We ask at which biaxial strain in its plane the minimum direct gap of WSeS (single layer) reaches 1.56 eV, within 0.03 eV, and answer this with PBEsol calculations in GPAW. It should be kept in mind that the calculations were restricted to -2, -1, 0, +1 and +2 %.

The search opens with a run at 0 %, which gives 1.83 eV. The value lies above the target. Since one run alone cannot show the direction, we try -2 % next and obtain 2.14 eV. A straight line through the last two runs reaches the target at about +1.7 %. The nearest available setting is +2 %, which gives 1.57 eV. This meets the target of 1.56 eV within the tolerance, which concludes the search after three runs.

The table below lists every run described above, in the order in which it was carried out.

```
strain (%)  minimum direct gap (eV)
0                              1.83
-2                             2.14
2                              1.57
```